**Finding the share of S replaced by Se that gives CaS (rock salt) a set longitudinal speed of sound**

We sought the share of S replaced by Se at which the longitudinal speed of sound of CaS (rock salt) reached 5.95 km/s to within 0.09 km/s, using PBEsol calculations in VASP. Runs were possible only at 0, 25, 50, 75 and 100 %.

The first run, at 0 %, gave 6.63 km/s.

With the first run at one end of the range and its value too high, the remaining settings all lay on one side. We ran 50 % next and obtained 5.67 km/s.

A straight line through the last two runs reached the target at about 35 %. The nearest available setting was 25 %, which gave 6.10 km/s.

No available setting reached the target of 5.95 km/s within the tolerance. It lay between the results for the neighbouring settings 25 % and 50 %, of which 25 % was closer at 6.10 km/s. Drawing a straight line between the two gave about 34 %.